Finding the pressure that gives SrZn2P2 (P-3m1) a chosen lattice thermal conductivity at 300 K

For SrZn2P2 (P-3m1), we search for the pressure that gives a lattice thermal conductivity at 300 K of 18.22 W/(m K), within 0.40 W/(m K), using PET-MAD-S 1.6 as implemented in UPET. We compute this quantity only at 0, 3, 6 and 12 GPa.

We start at 0 GPa and obtain 9.08 W/(m K).

Because the first run sits at an extreme setting and its value falls short of the target, every remaining candidate lies on one side. The next run uses 6 GPa and yields 14.87 W/(m K).

A straight line through the last two runs reaches the target at about 9.5 GPa. The nearest available setting, 12 GPa, gives 18.00 W/(m K).

This run satisfies the tolerance and completes the search.